From a pool of 14 crystals of space group P4/mmm, one candidate at a time is calculated with PBE in VASP, with the goal of finding a density of 6.729 g/cm³ to within 0.200 g/cm³. Known values of the mean atomic mass for all candidates are summarised as follows.

```
candidate,mean atomic mass (u)
WS3,70.00
TiMoSi6,39.04
Al5Co2Ni3,42.89
La2TiF,86.17
AlB2As3,45.56
BeH2,3.68
Mg4FeO3,25.13
Al5Cu3,40.69
Ga2As2Te,83.38
Zr2Ta3O2,108.19
Mg3Sn3N,63.29
Si3Ge,39.22
BeTe,68.31
Pd4Pt,124.15
```

Previous results for crystals of space group P4/mmm reveal a positive correlation: those with a higher mean atomic mass mostly exhibit a higher density. This informs the order of evaluation.

1. The search starts with BeTe, yielding 3.570 g/cm³.
2. Since the result lies below the target, the next candidate should have a higher mean atomic mass. The choice is Zr2Ta3O2 (108.19 u), giving 10.643 g/cm³.
3. A linear estimate from the last two results suggests that the target corresponds to a mean atomic mass near 86.12 u. The nearest remaining candidate is La2TiF, with 86.17 u, which yields 6.058 g/cm³.

The search concludes without identifying a suitable crystal. The data gathered so far, together with the search criterion, place the required mean atomic mass in the range 86.17 u to 108.19 u, yet no candidate still awaiting calculation lies in this range. The nearest value, 6.058 g/cm³, belongs to La2TiF.